A crystal with a given density of states near the Fermi level among crystals that contain hafnium

We search 11 crystals that contain hafnium for a density of states near the Fermi level of 0.364 states/eV per atom, within 0.010 states/eV per atom. Each candidate is calculated in turn with PBE in SIESTA. The geometries used here come from a prior PBEsol relaxation.

We already have the mean atomic mass for every candidate, as follows.

| candidate | structure | mean atomic mass (u) |
|---|---|---|
| ZrHf2TiSi4 | Pmmm | 76.05 |
| Hf2Ti3N5 | Immm | 57.06 |
| HfNi2Si2 | I4/mmm | 70.41 |
| Hf3NiSi4 | Pm | 88.31 |
| ZrHf3N4 | Pm-3m | 85.34 |
| HfTiCN | R-3m | 63.09 |
| ZrHfCr2W2 | Imm2 | 123.56 |
| HfRh3 | Cu3Au type | 121.81 |
| BaSrHfNbO6 | F-43m | 59.23 |
| Zr2HfN3 | P-3m1 | 67.16 |
| Zr2HfCN2 | I4/mmm | 66.83 |

The choice is guided by earlier results for crystals that contain hafnium. In these, the density of states near the Fermi level is mostly higher where the mean atomic mass is higher.

First candidate: HfNi2Si2. Result: 0.524 states/eV per atom. To bring the value down, a crystal with a lower mean atomic mass is chosen. This is Hf2Ti3N5 (57.06 u), which gives 0.358 states/eV per atom. That is within the tolerance, so this crystal is the one sought. The search took two runs.